# Tuning the lattice parameter a of YCl (single layer) by share of Cl replaced by I

The question is which share of Cl replaced by I brings the lattice parameter a of YCl (single layer) to 3.678 Å, within 0.010 Å. Each run uses PBEsol in GPAW. Only the settings 0, 33.3, 66.7, 83.3 and 100 % are available for runs.

At 100 %, the result is 3.876 Å. The first run used the extreme setting and gave a value that is too high, so only settings on one side remain. The next is 83.3 %, which gives 3.836 Å. The last two runs, joined by a straight line, point to about 17 %. 33.3 % is the closest available and gives 3.714 Å. Right direction, too short a step. The next run, at 0 %, gives 3.653 Å. Neither 0 % nor 33.3 % gives a result within tolerance of the target, 3.678 Å, although the target lies between their results. The nearer one is 0 % (3.653 Å). By a straight line between the two, the target would be reached at about 14 %.